Our aim is to find the pressure at which AlGaAg2O4 (C2/m) has a minimum direct gap of 1.60 eV, within 0.02 eV. To this end we carry out a series of PBE+D3(BJ) calculations in CP2K. The starting point for these calculations was a set of structures already relaxed with PBEsol. The calculations, however, can be carried out only at 0, 5, 10, 15 and 20 GPa, so any answer has to come from among these settings.

Starting at 0 GPa, we obtain 1.22 eV. The first run was made at one end of the range of settings, and its value came out too low. Only settings on one side of it are left to try, so we turn next to 10 GPa, which gives 1.48 eV. A straight line through the last two runs reaches the target at about 14.6 GPa. The nearest available setting is 15 GPa, which gives 1.60 eV. Since this is within the tolerance of the target, the search ends at this point.